The aim is to identify which of 13 crystals of space group P-43m has a maximum zone-centre phonon frequency without LO shift of 688 cm⁻¹, to within 20 cm⁻¹. The maximum zone-centre phonon frequency without LO shift is calculated with PET-OMat-S in UPET 0.3.1, one candidate at a time. Earlier calculations provide the bulk modulus for every candidate. These values are collected below.

```
candidate   bulk modulus (GPa)
Mn3ZnTe4                    41
Si3P4                       71
Zn3BeS4                     74
GaIn3Sb4                    37
GaB3P4                     128
Sc3BePS4                    76
Si3Ge4Sn                    63
Ge5C3                      125
Mg3Cu3P4                    75
In4Sb3P                     42
Ti3SiC4                    163
Zn3Cu3P4                    89
Zr4Co4Sb3P                 127
```

In selecting candidates, use is made of the observation, based on earlier results for crystals of space group P-43m, that a higher bulk modulus is mostly associated with a higher maximum zone-centre phonon frequency without LO shift.

1. The search begins with GaIn3Sb4, for which the calculation gives 179 cm⁻¹.
2. This value is too low, so a crystal with a higher bulk modulus is considered next: GaB3P4, whose bulk modulus is 128 GPa. It gives 697 cm⁻¹.

This crystal is therefore the one that was sought, and the search ends after two runs.